## Screening crystals that contain titanium for a prescribed formation energy

The aim is to find, among 11 crystals that contain titanium, a crystal whose formation energy equals -1.8047 eV/atom to within 0.1000 eV/atom. Candidates are evaluated successively by r2SCAN calculations with VASP 6.6.1. Earlier calculations provide the mean nearest-neighbour distance for every candidate, as summarised in the following table.

| candidate | mean nearest-neighbour distance (Å) |
|---|---|
| TiRe7 (P2/m) | 2.65 |
| ZrHfTiGeO8 (P222) | 1.88 |
| Ti3CrN4 (Pm-3m) | 2.11 |
| TiSiO4 (I-4m2) | 1.80 |
| ZrTiO4 (R-3m) | 2.10 |
| Ti3Ta2VN6 (Amm2) | 2.12 |
| TiNiSi2 (P4/mmm) | 2.58 |
| HfTi2SiO8 (C2/m) | 1.86 |
| Ti3WO8 (C2/m) | 1.97 |
| ZrTiN2 (P-6m2) | 2.19 |
| Sr3Ti2RuO9 (P4/mmm) | 2.11 |

As earlier results for crystals that contain titanium show, candidates whose mean nearest-neighbour distance is larger usually have a formation energy that is higher as well. The search is steered by this trend.

Calculation of the formation energy of Sr3Ti2RuO9, the first candidate, gives -3.0275 eV/atom.

The value lies below the target. The next candidate, TiNiSi2, has a larger mean nearest-neighbour distance of 2.58 Å and gives -0.4794 eV/atom.

The value lies above the target. The next candidate, ZrTiN2, has a smaller mean nearest-neighbour distance of 2.19 Å and gives -1.8395 eV/atom.

Accordingly, this is the crystal in question, and the search ends here.